# MgIn (P4/mmm): locating a target in-plane stress as a function of biaxial strain in the (110) plane

For MgIn (P4/mmm), the biaxial strain in the (110) plane yielding an in-plane stress of 0.89 GPa to within 0.20 GPa is sought. revTPSS calculations with VASP are used for this purpose. Runs could be performed at -2, -1, +1 and +2 % only.

A value of -1.07 GPa results from the initial calculation at -1 %.

The current value was too low. Given that more stretching needs more tensile stress, a run at +1 % was carried out, and 0.96 GPa was found. This result is within the tolerance, so the search was concluded.